This search looks for the biaxial strain in the (001) plane that brings the volume per atom of Zr3W3C5 (Cm) to 12.906 Å³ within 0.030 Å³. All runs use r2SCAN in VASP. For now, the runs are limited to the settings -2, -1, 0, +1 and +2 %.

The search begins at 0 %, which gives 12.553 Å³. Our value at this stage is too low, and stretching a crystal usually gives it more volume. The next setting is therefore +1 %, with a result of 12.723 Å³.

A straight line through the last two runs reaches the target at about +2.1 %. The nearest available setting is +2 %, which gives 12.900 Å³. That is close enough to 12.906 Å³, and the search stops after three runs.